The target is a surface energy of 0.38 J/m², within 0.04 J/m², among 12 films that contain magnesium. Calculations with PET-OMAD-S in UPET 0.3.1 were done for one candidate at a time. For each of the candidates, the mean nearest-neighbour distance is known from previous calculations. These values are given below.

<table>
<tr><th>candidate</th><th>crystal structure</th><th>film</th><th>mean nearest-neighbour distance (Å)</th></tr>
<tr><td>Li2MgZnAg4(10-10)</td><td>R-3m</td><td>6.6 Å</td><td>2.627</td></tr>
<tr><td>MgHg2Te2Se(100)</td><td>I-4m2</td><td>9.2 Å</td><td>2.687</td></tr>
<tr><td>Mg2Zn(101)</td><td>I4/mmm</td><td>6.2 Å</td><td>2.684</td></tr>
<tr><td>MgS(001)</td><td>rock salt</td><td>13.1 Å</td><td>2.551</td></tr>
<tr><td>MgSiN2(110)</td><td>I-42d</td><td>8.2 Å</td><td>1.795</td></tr>
<tr><td>MgPb3(11-20)</td><td>P-6m2</td><td>7.0 Å</td><td>3.095</td></tr>
<tr><td>Mg2Cd2HgTeSe4(100)</td><td>C2</td><td>9.7 Å</td><td>2.571</td></tr>
<tr><td>Mg2Si(110)</td><td>antifluorite</td><td>6.7 Å</td><td>2.705</td></tr>
<tr><td>Sr5Mg(10-10)</td><td>R32</td><td>6.0 Å</td><td>3.543</td></tr>
<tr><td>MgZnCd2S4(11-20)</td><td>P3m1</td><td>6.0 Å</td><td>2.377</td></tr>
<tr><td>MgZnO2(100)</td><td>Pmn2_1</td><td>5.0 Å</td><td>1.901</td></tr>
<tr><td>MgC2(001)</td><td>I4/mmm</td><td>11.2 Å</td><td>1.566</td></tr>
</table>

Previous results indicate that, for films that contain magnesium, those with a larger mean nearest-neighbour distance tend to have a lower surface energy. I used this to select the candidates.

The calculation for Li2MgZnAg4(10-10), the first candidate, gives 1.00 J/m². The value is above the target, so the next candidate has a larger mean nearest-neighbour distance. This is MgPb3(11-20) (3.095 Å), which gives 0.39 J/m². This lies close enough to the target of 0.38 J/m², so the search ended with this crystal after two runs.